We search 12 crystals of space group Pmmm for one with a shear modulus of 20.14 GPa, give or take 4.00 GPa, running PET-OMat-S in UPET for one candidate at a time.

Earlier calculations give the mean nearest-neighbour distance for each candidate, listed in the table below.

```
candidate,mean nearest-neighbour distance (Å)
TiAlCoNi,2.52
K3NaH4,2.68
Zr3Hf,3.15
Y2Sc3AlN6,2.26
RbLaSi4,2.71
Fe2CoNi5,2.48
Hf2RuWN4,2.21
Sc4AlInIr2,2.86
AlIrWMo,2.65
LiLaCdSb2,3.05
NiPtIr2,2.64
AlNiAgPt,2.66
```

Earlier results for crystals of space group Pmmm show that those with a larger mean nearest-neighbour distance mostly have a lower shear modulus. This guides the choice of candidates.

Sc4AlInIr2 goes first, with a shear modulus of 41.99 GPa. That is too high, so we move to a crystal with a larger mean nearest-neighbour distance: LiLaCdSb2, at 3.05 Å. It gives 23.16 GPa. That settles it. This crystal is the one sought, found after two runs.